Question: at which biaxial strain in the (0001) plane does the density of SiGe (R3m) reach 3.889 g/cm³, within 0.005 g/cm³? Calculations with r2SCAN in the unnamed code answer it. The accessible settings are limited to -0.5, 0, +0.5 and +1 %.

The first run, at 0 %, gives 3.918 g/cm³. The result so far is too high. As stretching a crystal usually lowers its density, the search moves to +1 %, which yields 3.854 g/cm³. By a straight line through the last two points, the target lies at about +0.45 %. +0.5 % is nearest and gives 3.886 g/cm³. That is within the tolerance. The search stops here, after three runs.

All runs described above, in the order they were made:

| strain (%) | density (g/cm³) |
|---|---|
| 0 | 3.918 |
| 1 | 3.854 |
| 0.5 | 3.886 |